At which pressure does the lattice parameter a of PbClF (P4/nmm) come to 4.02 Å within 0.01 Å? This was determined from a series of PBEsol calculations performed with VASP. Runs are available at 0, 2, 4 and 6 GPa and at no other settings.

The initial setting of 4 GPa results in 3.99 Å.

Because pressure usually shortens the lattice parameters, a result that is too low points towards 2 GPa. The calculation at that setting gives 4.03 Å.

As this falls within the tolerance, the search stops, having taken two runs in total.